# Locating the wanted formation energy among crystals that contain tantalum

Goal: a formation energy of -0.6745 eV/atom, within 0.1000 eV/atom, among 10 crystals that contain tantalum. One candidate per run, calculated with rSCAN in GPAW. Earlier calculations give the volume per atom of each candidate:

```
candidate,structure,volume per atom (Å³)
TaIrGe,half-Heusler,17.80
TaCu2,P6/mmm,13.53
TaAlO4,P-4m2,9.81
TaNbAsP,Imm2,16.59
TaNbAs2,Imm2,17.43
Ta2VN3,P-6m2,10.09
TaW2Mo,Heusler,16.24
TiTaW2,Heusler,16.34
TaP,WC type,15.78
Ca2ScTaO6,Fm-3m,12.79
```

Within crystals that contain tantalum, candidates with a larger volume per atom have mostly shown a higher formation energy in earlier results, which directs the selection.

1. The first candidate is Ca2ScTaO6, with a formation energy of -3.3680 eV/atom.
2. Since the value is too low, the next candidate is TaIrGe, whose volume per atom is larger (17.80 Å³). Result: -0.6930 eV/atom.

This crystal is the one sought, and the search ends.